## A hunt through films with (010) faces for a target electron affinity

Which of 15 films with (010) faces has an electron affinity of 3.62 eV, within 0.10 eV? To find out, we calculate the electron affinity with HSE06@PBE in GPAW, one candidate at a time. For the geometry, an earlier relaxation with PBEsol was used.

We can start from earlier results, which give the following values of band gap for the candidates.

```
candidate        crystal structure                     film  band gap (eV)
SrSiN2(010)                 P2_1/c                    3.6 Å           2.57
Ga2Se3(010)                     Cc                   17.5 Å           2.14
Li3AlGa2O6(010)               C2/m                    4.3 Å           3.70
SiGe(010)                     Imm2          5.9 Å, H-capped           2.10
AlB3PN3(010)                    Cm                    5.6 Å           2.94
ZrO2(010)                   P2_1/c                   10.4 Å           3.47
NaBiS2(010)                   Fdd2                    5.8 Å           1.54
BaSnS2(010)                 P2_1/c                   12.0 Å           2.41
Ge2SnTe2Se(010)                 Cm                    8.3 Å           0.97
LiC(010)                      Immm                   21.7 Å           3.99
Ge2TeS(010)                     Cm                    4.0 Å           1.50
RbTlTe(010)                   Pnma                    7.7 Å           1.60
Al2GaAsP2(010)                Imm2                    5.9 Å           0.86
HfO2(010)                   P2_1/c                    7.8 Å           3.36
ZrHfSeO3(010)                    –  10 Å, Se at the surface           3.09
```

The choice is guided by a pattern seen earlier in films with (010) faces. Those whose band gap is larger mostly have a smaller electron affinity.

LiC(010) goes first, and its electron affinity comes out at 3.19 eV. The result is below the target, so we turn to a crystal with a smaller band gap, namely ZrO2(010) (3.47 eV), which gives 1.29 eV. With ZrO2(010), the value moved away from the target rather than toward it. The band gap is a guide, not the whole answer, so we carry on. Since the value falls short, we look for a smaller band gap and choose Ge2TeS(010), with 1.50 eV. Its result is 3.66 eV. With this result, the search is over: this is the crystal we wanted, found after three runs.